We seek the biaxial strain in the (100) plane at which Na2Zn2O3 (P4_32_12) has a volume per atom of 12.95 Å³, to within 0.02 Å³. The volume per atom is calculated with r2SCAN using VASP. Consider only -1, 0, +1 and +2 %, since runs at any other setting are not possible here.

At 0 %, the calculation yields 12.69 Å³.

The value so far is too low. Since stretching a crystal usually gives it more volume, the next setting is +2 %. It gives 12.94 Å³.

The result is within the tolerance of the target value, so no further run is needed. The search took two runs.